Target: a substitution energy of 2.48 eV, within 0.10 eV. Candidates: 11 copper-doped crystals. Method: PBE in the unnamed code, one candidate per run.

Earlier calculations give the distance to the site's neighbours of each candidate:

| candidate | crystal structure | defect | mean distance to neighbours (Å) |
|---|---|---|---|
| CoNi3Si8 | Cmmm | Cu-doped, cell of 24 atoms | 2.409 |
| Pt | fcc | Cu-doped, cell of 27 atoms | 2.766 |
| Mg3ZnO4 | P2/m | Cu-doped, cell of 32 atoms | 2.158 |
| Li2ZrTeO6 | R3 | Cu-doped, cell of 40 atoms | 1.981 |
| Mg2Zn5O7 | R3m | Cu-doped, cell of 42 atoms | 2.011 |
| MgZnSe2 | P3m1 | Cu-doped, cell of 36 atoms | 2.469 |
| CdSO4 | Pmn2_1 | Cu-doped, cell of 24 atoms | 2.281 |
| Mn3Ni3AsP2 | P-6 | Cu-doped, cell of 27 atoms | 2.345 |
| MgZn2O3 | P3m1 | Cu-doped, cell of 36 atoms | 2.006 |
| KZnF3 | cubic perovskite | Cu-doped, cell of 40 atoms | 2.065 |
| MgNi4S8 | R-3m | Cu-doped, cell of 26 atoms | 2.396 |

The search is guided by earlier results for copper-doped crystals, in which a larger distance to the site's neighbours mostly came with a lower substitution energy. For Cu-doped CoNi3Si8, the first candidate, the substitution energy is 1.88 eV. The value is too low. The candidate Cu-doped CdSO4 has a smaller distance to the site's neighbours, 2.281 Å, and its result is 2.39 eV. With this result inside the tolerance, the crystal is identified and the search is complete after two runs.